The task is to find which of 8 crystals of space group Cm comes to a shear modulus of 13.5 GPa, allowing 2.0 GPa. The candidates are calculated with PET-OMat-S+D3(BJ) in UPET 0.3.1, one at a time.

Earlier calculations give the volume per atom for every candidate, as shown in the following table.

```
candidate     volume per atom (Å³)
Bi6Te3Se2S4                 28.779
Pt2Sn2SeS7                  20.879
AlGa2P2N                    16.771
Al2Ga3InN6                  11.773
BiSb5Te6Se3                 30.344
Al5Ga3Sb2As6                24.262
Al5Ga3Sb3As5                25.093
ZrHfSn4Se4S8                23.224
```

Earlier results for crystals of space group Cm show that those with a larger volume per atom mostly have a lower value of the shear modulus. This was used to guide the choice of candidates.

Pt2Sn2SeS7 is calculated first, with a result of 22.4 GPa.

This is too high, so the next candidate has a larger volume per atom: ZrHfSn4Se4S8, with 23.224 Å³. It gives 22.7 GPa.

Against the rule of thumb, ZrHfSn4Se4S8 gives a value further from the target. So the volume per atom is only a rough guide, and more candidates are tried. Since the result is above the target, a crystal with a larger volume per atom is chosen next. This is Al5Ga3Sb2As6, whose volume per atom is 24.262 Å³, and it gives 36.7 GPa.

The result for Al5Ga3Sb2As6 moved away from the target, against the rule of thumb, so the volume per atom is not all that counts. The search goes on from here. Since the result is above the target, a crystal with a larger volume per atom is chosen next. This is Bi6Te3Se2S4, whose volume per atom is 28.779 Å³, and it gives 14.3 GPa.

Bi6Te3Se2S4 reaches the target, with a value of 14.3 GPa. In total, four runs were needed.